Picking one of the crystals that contain scandium by its effective electron mass

The task is to pick out, from 15 crystals that contain scandium, a crystal whose effective electron mass is 0.473 mₑ within 0.050 mₑ. Each candidate is calculated in turn with PBEsol, using VASP 6.6.1. For reference, these are the minimum direct gaps of the candidates, known from earlier calculations:

```
candidate	structure	minimum direct gap (eV)
ScTaO4	P-1	3.46
Sc2In3B3N8	Pm	0.91
LaSc3S6	Imm2	0.92
Sc3Al2InN6	Pmm2	0.94
Y2Sc2Al3N7	Cm	1.40
Sc2Al2InN5	Immm	1.52
Ba2Sc4ZrHfO12	Pm	3.59
MgSc2O4	I4/mmm	3.08
YSc2Ga3N6	P3m1	1.29
Sc2ZrO5	Cmc2_1	4.47
ScAu2BiO4	P-3m1	1.74
ScH3C3O6	R3m	3.43
ScZn2Al3O8	R-3m	3.57
ScInCu2O4	R-3m	1.06
ScGa3In2N6	P31m	1.46
```

For crystals that contain scandium, earlier results suggest that the minimum direct gap and the effective electron mass mostly rise together: a larger minimum direct gap tends to mean a larger effective electron mass. I chose the candidates with this in mind.

The first candidate was ScH3C3O6, with an effective electron mass of 1.147 mₑ. Since the result is above the target, I moved to a smaller minimum direct gap and took Sc2Al2InN5 (1.52 eV), which gave 0.651 mₑ. That is too high, so the next candidate has a smaller minimum direct gap: ScInCu2O4, with 1.06 eV. It gave 0.487 mₑ. With 0.487 mₑ, ScInCu2O4 meets the target of 0.473 mₑ. In all, this took three runs.